I searched for the biaxial strain in the (110) plane at which the volume per atom of AlNi (CsCl type) comes to 11.60 Å³, with a tolerance of 0.02 Å³, running PBEsol in GPAW 26.7.0. My runs are limited to -3, -2, -1 and 0 %, with nothing in between.

My first run was at −2 %, which gives 11.44 Å³. At this point the value is too low. Since stretching a crystal usually gives it more volume, I moved to 0 %, which gave 11.77 Å³.

A linear estimate from the last two runs gives roughly −1.0 %, so the next run was at −1 %, the closest I can do, with 11.61 Å³. That meets the target within the tolerance, after three runs.